Which of 13 crystals that contain antimony has a formation energy of -0.2956 eV/atom, within 0.0700 eV/atom? Candidates are calculated one at a time, using SevenNet-l3i5 in SevenNet. Each candidate has a volume per atom from earlier calculations. These are listed below.

```json
[
  {"candidate": "LaZnSbO", "structure": "P4/nmm", "volume per atom (Å³)": 21.81},
  {"candidate": "Li2Hg2Sn2Sb3As", "structure": "Fmm2", "volume per atom (Å³)": 29.39},
  {"candidate": "MnPtSb", "structure": "half-Heusler", "volume per atom (Å³)": 20.18},
  {"candidate": "Y4Ni3PtSb4", "structure": "P-43m", "volume per atom (Å³)": 22.14},
  {"candidate": "SiSb2O5", "structure": "Cmc2_1", "volume per atom (Å³)": 14.03},
  {"candidate": "VNiSb", "structure": "half-Heusler", "volume per atom (Å³)": 17.13},
  {"candidate": "GaInSbP", "structure": "R3m", "volume per atom (Å³)": 28.22},
  {"candidate": "Cu3Pt3SnSb", "structure": "Pmm2", "volume per atom (Å³)": 15.95},
  {"candidate": "Al6Sb3As2P", "structure": "P31m", "volume per atom (Å³)": 26.31},
  {"candidate": "Hg6Sb3As", "structure": "R-3m", "volume per atom (Å³)": 32.26},
  {"candidate": "KSbF6", "structure": "P4_2/mcm", "volume per atom (Å³)": 17.70},
  {"candidate": "CdPbSb4O12", "structure": "P-31m", "volume per atom (Å³)": 14.37},
  {"candidate": "MgCdPb2Sb4", "structure": "I-4", "volume per atom (Å³)": 38.55}
]
```

Among crystals that contain antimony, a larger volume per atom mostly goes with a higher formation energy. Earlier results show this. The choice of candidate follows it.

LaZnSbO is calculated first. It gives -1.7679 eV/atom.

The value lies below the target. A candidate with a larger volume per atom is needed. MgCdPb2Sb4, at 38.55 Å³, gives -0.0341 eV/atom.

The result is too high. Next is Hg6Sb3As, with a smaller volume per atom (32.26 Å³). It gives 0.1737 eV/atom.

Against expectation, Hg6Sb3As moved the result away from the target. The volume per atom does not explain everything. Since the last value is too high, the next candidate is GaInSbP, with a smaller volume per atom of 28.22 Å³. We obtain -0.1114 eV/atom.

Linear estimate for the volume per atom: about 25.61 Å³. Nearest remaining candidate: Al6Sb3As2P, at 26.31 Å³. Result: -0.3057 eV/atom.

This crystal meets the target of -0.2956 eV/atom. The search stops.